Among 12 crystals of space group Fm-3m, one with a bulk modulus of 12 GPa, within 2 GPa, was sought. Each candidate was calculated in turn with MACE-MPA-0+D3(BJ) in MACE.

Each candidate's mean nearest-neighbour distance, known from previous calculations, is shown in the table below.

| candidate | mean nearest-neighbour distance (Å) |
|---|---|
| SrCaSn2O6 | 2.200 |
| Ba2TaAlO6 | 2.153 |
| RbLiTa2O6 | 2.164 |
| Cs2PtI6 | 3.005 |
| BaSrTi2O6 | 2.146 |
| BaSrHf2O6 | 2.248 |
| Sr2HfGeO6 | 2.098 |
| SrTi2PbO6 | 2.130 |
| Sr2ScNbO6 | 2.182 |
| BaSrZr2O6 | 2.276 |
| Sr2TiSnO6 | 2.135 |
| Sr2TiPbO6 | 2.155 |

The choice was guided by earlier results for crystals of space group Fm-3m, in which a larger mean nearest-neighbour distance mostly went with a lower bulk modulus.

1. For RbLiTa2O6, the first candidate, the bulk modulus came out as 190 GPa.
2. Being too high, the result pointed to a larger mean nearest-neighbour distance. BaSrZr2O6 (2.276 Å) was calculated next and gave 159 GPa.
3. Too high, so the search moved to a larger mean nearest-neighbour distance, choosing Cs2PtI6 at 3.005 Å. It gave 11 GPa.

Its result matched 12 GPa within the tolerance, which made it the crystal looked for.